Which of 10 films that contain tellurium has an ionisation energy of 5.73 eV, within 0.04 eV? The ionisation energy is calculated with r2SCAN+rVV10 in the unnamed code, one candidate at a time.

Known values of the band gap, from previous calculations, for all candidates:

```
candidate,crystal structure,film,band gap (eV)
Cu2GeTeS2(100),Imm2,7.8 Å,0.451
HgZnTe2(110),I-42d,8.9 Å,1.485
MgZn2Te3(11-20),P3m1,8.9 Å,2.530
ZnTe(11-20),P6_422,11.4 Å,0.729
MgZnTe2(110),I-42d,11.1 Å,2.495
BeCdTeSe(11-20),P3m1,12.5 Å,2.049
Lu2Tl5Bi3Te10(11-20),–,"11 Å, Lu at the surface",0.651
Sc2Tl5Bi3Te10(11-20),–,"11 Å, Sc at the surface",0.704
Zn4TeSe2S(100),I-42m,14.2 Å,1.000
Sc2GeTe3Se(010),Imm2,14.5 Å,0.435
```

Previous results on films that contain tellurium indicate that the ionisation energy is mostly higher when the band gap is larger. This trend directs the search.

First, Sc2GeTe3Se(010) is calculated. Result: 4.62 eV. Below target, so the next candidate is MgZnTe2(110), with a larger band gap of 2.495 eV. It gives 5.74 eV. This matches 5.73 eV within the tolerance. The search ends here.